Tuning the volume per atom of Si3Ge3PbC (R3m) by pressure

Using Quantum ESPRESSO 7.5 with PBE, we search for the pressure giving Si3Ge3PbC (R3m) a volume per atom of 19.8 Å³, within 0.1 Å³. Any run has to use one of 0, 1.5, 3 and 6 GPa.

At 0 GPa, the first result is 20.6 Å³.
Next comes 1.5 GPa, chosen because pressure lowers the volume per atom and the value so far is too high. This run gives 20.2 Å³.
Drawing a straight line through the last two points puts the target near 3.0 GPa. We run the closest available setting, 3 GPa, and get 19.9 Å³.
That is close enough to the target of 19.8 Å³, and the search stops here.